The goal is a band gap of 2.475 eV, within 0.090 eV, found among 10 crystals of space group P-43m. The band gap of each candidate is calculated in turn with WC in FLEUR. The structures come from an earlier relaxation with r2SCAN.

Already known for all candidates is the mean atomic mass, listed below.

\begin{tabular}{lr}
\hline
candidate & mean atomic mass (u) \\
\hline
AlGa3Sb4 & 90.4 \\
Mg3Cd5Si4 & 62.3 \\
Ga4AsP3 & 55.8 \\
Si3As4 & 54.8 \\
MgZn3S4 & 43.6 \\
Ga4BiP3 & 72.6 \\
Ga4SbP3 & 61.7 \\
Ga3BN4 & 34.5 \\
Mg3ZnSe4 & 56.8 \\
Al3InSb4 & 85.4 \\
\hline
\end{tabular}

In earlier results for crystals of space group P-43m, the band gap was mostly smaller where the mean atomic mass was higher. This helps decide which candidate to try.

The search opens with MgZn3S4, whose band gap is 2.212 eV.

That is too low, so next is a crystal with a lower mean atomic mass. This is Ga3BN4, at 34.5 u, and it gives 2.482 eV.

This crystal meets the target, and we stop.